## Target volume per atom of Rb2Se (antifluorite) via control of biaxial strain in the (001) plane

This search determines the biaxial strain in the (001) plane that brings the volume per atom of Rb2Se (antifluorite) to 44.48 Å³, within 0.10 Å³. Calculations use PBE and are performed in GPAW. Runs are available only at the following settings: -1.2, 0, +1.2 and +2.4 %.

First run: setting -1.2 %, result 43.74 Å³. The current result is too low. It is known that stretching a crystal usually gives it more volume. Accordingly, +1.2 % is chosen next. Result: 45.16 Å³. From a linear estimate the target lies at about +0.1 %. At 0 %, the nearest available setting, the value is 44.44 Å³. The search is terminated: the tolerance is satisfied after three runs.